Calculations with PET-OMAD-S in UPET were made one candidate at a time to find which of 15 crystals of three elements had an elastic constant C33 of 275.29 GPa, with a tolerance of 10.00 GPa. Values of the mean nearest-neighbour distance, known for each candidate from earlier work, are given in the table below.

```
candidate,structure,mean nearest-neighbour distance (Å)
In2BP3,P3m1,2.26
GaAlN2,P-4m2,1.91
LaIr2Si2,I4/mmm,2.56
InBN2,I-42d,1.75
NbGaTe2,P-3m1,2.89
Si2Ge3Sn3,P3m1,2.50
K4PCl,R-3m,3.17
Al2InP3,I-4m2,2.40
TaInC2,P6_3mc,2.06
MgGa2P2,P6_3/mmc,2.46
YHfN2,R-3m,2.29
ScBO3,R-3c,1.53
HfMoC,R3m,2.15
Ta2Nb4C3,P-3m1,2.18
LiYSe2,R-3m,2.80
```

Earlier results for crystals of three elements had shown that those with a larger mean nearest-neighbour distance mostly had a lower elastic constant C33, and this guided the choice. Starting with Si2Ge3Sn3, the calculation gave 110.51 GPa. This was too low, so a crystal with a smaller mean nearest-neighbour distance was taken next: GaAlN2, whose mean nearest-neighbour distance was 1.91 Å. It gave 268.98 GPa. The crystal examined last was accordingly the one being looked for.